# The volume per atom of crystals that contain oxygen and a search for a set value

We look for a crystal among 13 crystals that contain oxygen with a volume per atom of 11.50 Å³. A result within 0.10 Å³ counts. Each candidate is calculated on its own with PBE+U+D3(BJ) in the unnamed plane-wave code. The mean atomic mass of each candidate is already known. It is listed below.

| candidate | structure | mean atomic mass (u) |
|---|---|---|
| ScInCu2O4 | P-3m1 | 43.86 |
| Mg5ZnO6 | P4/mmm | 23.57 |
| Zr3TiO8 | Pmm2 | 37.46 |
| AlInCu2O4 | P-3m1 | 41.61 |
| TiO2 | P4_2/mnm | 26.62 |
| HfO2 | P4_2/mnm | 70.16 |
| Hf3TiO8 | Immm | 59.28 |
| HfTiO4 | I4_1md | 48.39 |
| GaInCu2O4 | P-3m1 | 46.95 |
| Mg3Zn2HgO6 | C2 | 41.69 |
| Cu3AgO2 | R-3m | 55.08 |
| AgAu3O2 | R-3m | 121.80 |
| HfTi3O8 | Immm | 37.51 |

I used a trend from earlier results for crystals that contain oxygen. In these, a higher mean atomic mass mostly comes with a larger volume per atom.

The first candidate is Zr3TiO8. Its volume per atom comes out as 11.00 Å³. The result is below the target. The next candidate should have a higher mean atomic mass. We choose ScInCu2O4, at 43.86 u. It gives 13.41 Å³. Fitting a straight line to the last two results, we expect the target at a mean atomic mass of about 38.79 u. The best match left is HfTi3O8, with 37.51 u. This gives 11.09 Å³. The last two results give a linear estimate of about 38.63 u for the mean atomic mass. Among those left, AlInCu2O4 is nearest, at 41.61 u. It gives 12.01 Å³. The search ends here without a match. From the results so far and the search rule, the wanted crystal should have a mean atomic mass between 37.51 u and 41.61 u. None of the untried candidates has a mean atomic mass in this range. The closest result was that of HfTi3O8, with 11.09 Å³.